This brief searches 9 crystals of space group Pm for one whose formation energy is −0.289 eV/atom, to within 0.020 eV/atom. Each candidate is calculated in turn with PBEsol, using VASP. The table lists the mean nearest-neighbour distance of each candidate, taken from earlier calculations.

| candidate | mean nearest-neighbour distance (Å) |
|---|---|
| InAg7AuSn | 2.85 |
| NiPt3Si4 | 2.37 |
| Al3Ga5In2N10 | 2.11 |
| TiNiMo2Ge8 | 2.55 |
| BaSnC2S2N2Cl2 | 1.90 |
| AlGa2InAs4 | 2.47 |
| Al3BN4 | 1.74 |
| Al2GaIn3Sb3As3 | 2.57 |
| GaIn2N3 | 2.03 |

Among crystals of space group Pm, a larger mean nearest-neighbour distance mostly goes with a higher formation energy, according to earlier results. The search uses this to choose the next candidate.

1. The search begins with Al3BN4. Its formation energy is −1.282 eV/atom.
2. To bring the value up, the search moves to a larger mean nearest-neighbour distance. With 2.57 Å, Al2GaIn3Sb3As3 is chosen, and it gives −0.151 eV/atom.
3. A linear estimate based on the last two results points to a mean nearest-neighbour distance of about 2.47 Å, and AlGa2InAs4, the nearest remaining candidate at 2.47 Å, yields −0.286 eV/atom.

This crystal is the one that was looked for, and the search ends here.